Candidates: 14 crystals of three elements. Target Debye temperature 155 K ± 20 K. One calculation per candidate, PBEsol, GPAW. Earlier calculations give the following mean nearest-neighbour distance for the candidates.

| candidate | structure | mean nearest-neighbour distance (Å) |
|---|---|---|
| MgHg2S3 | P3m1 | 2.5004 |
| MgHgS2 | P6_3mc | 2.4782 |
| Ag2SiTe3 | Cmc2_1 | 2.5816 |
| ScInN2 | P4/mmm | 2.2733 |
| CaIn2Te4 | I-4 | 2.8381 |
| Lu2MgAl | Heusler | 3.0749 |
| Zn3Te2S | I-4m2 | 2.4930 |
| KPbF3 | cubic perovskite | 2.5768 |
| B2SbAs | P-4m2 | 2.1373 |
| CuAgS | Cmcm | 2.3038 |
| Na2GaIn | F-43m | 3.0628 |
| GaTlSb2 | P-4m2 | 2.7185 |
| TiNbN2 | Pmm2 | 2.1637 |
| CdHg3Te4 | P-43m | 2.8104 |

Previous results for crystals of three elements: larger mean nearest-neighbour distance, mostly lower Debye temperature. Used to order the candidates.

Zn3Te2S first. Result 253 K.

Too high, so the search moves to a larger mean nearest-neighbour distance. Ag2SiTe3, with 2.5816 Å, gives 178 K.

Above target. The next candidate, GaTlSb2, has a larger mean nearest-neighbour distance of 2.7185 Å and returns 183 K.

GaTlSb2 moved the result away from the target, against the rule of thumb. Mean nearest-neighbour distance does not decide alone. Search continues. Since the result is too high, I moved to CdHg3Te4, whose mean nearest-neighbour distance is larger at 2.8104 Å. The result is 142 K.

This is the crystal sought. Search closed.